For Au8S (F-43m), the pressure is sought at which the density equals 16.271 g/cm³ within 0.030 g/cm³. The search uses PBEsol as implemented in Quantum ESPRESSO 7.5. It should be borne in mind that the workflow permits runs at 0, 2, 4 and 6 GPa alone.

Starting at 4 GPa yields 16.062 g/cm³. The value so far is too low. Since pressure raises the density, the next setting lies on the side this indicates, and 6 GPa gives 16.281 g/cm³. This falls within tolerance, so the search is complete after two runs. If the runs are interpolated, 16.271 g/cm³ itself would be reached at about 5.91 GPa.